## Search for a chosen band gap among crystals that contain arsenic

Calculations with r2SCAN in VASP search 15 crystals that contain arsenic for a band gap of 1.351 eV, within 0.060 eV. One candidate is calculated at a time. The following table shows the mean nearest-neighbour distance for each candidate, taken from earlier calculations.

| candidate | structure | mean nearest-neighbour distance (Å) |
|---|---|---|
| MgCd5As4 | P-42m | 2.7272 |
| Sr3BiAs | Pm-3m | 3.1703 |
| Al4SbAs2P | P-42m | 2.4545 |
| AsTe | NiAs type | 2.9699 |
| AlBAs2 | Pmn2_1 | 2.1687 |
| In2AsP | P4/mmm | 2.7923 |
| AlIn3As4 | Amm2 | 2.5501 |
| Al2Ga5InAs8 | Cm | 2.4605 |
| TaNb3As2P2 | Cm | 2.5571 |
| BAs | zinc blende | 2.0726 |
| AlGaIn2AsN3 | P3m1 | 2.0448 |
| Ga2SbAs | Cm | 2.5145 |
| RbSn2As3O12 | R-3 | 1.7967 |
| In5SbAs2P2 | R3m | 2.6136 |
| Ca2Sc2As2C | P-6m2 | 2.6024 |

Among crystals that contain arsenic, a larger mean nearest-neighbour distance mostly goes with a smaller band gap, according to earlier results. The search made use of this. The first calculation, for Sr3BiAs, gives 0.199 eV. The result is below the target. So the next candidate has a smaller mean nearest-neighbour distance: In2AsP, at 2.7923 Å. It gives 0.000 eV. Contrary to the rule of thumb, In2AsP gives a result further from the target. The mean nearest-neighbour distance does not account for everything. The search continues. As the value is below the target, BAs is tried next, having a smaller mean nearest-neighbour distance (2.0726 Å). It yields 1.377 eV. This is the crystal that was looked for. No further crystals were checked.